This section finds the pressure at which the minimum optical phonon frequency of Ge (Ia-3) comes to 52 cm⁻¹, within 1 cm⁻¹, using calculations with SevenNet-0 in SevenNet. Calculations are available only at 0, 1, 2, 3 and 4 GPa.

At 3 GPa, the first calculation gives 45 cm⁻¹. The value is too low, and a single run does not tell which direction to take, so a second run follows at 1 GPa, giving 52 cm⁻¹. Since the value is now within the tolerance, no further runs are needed. The search took two runs in all.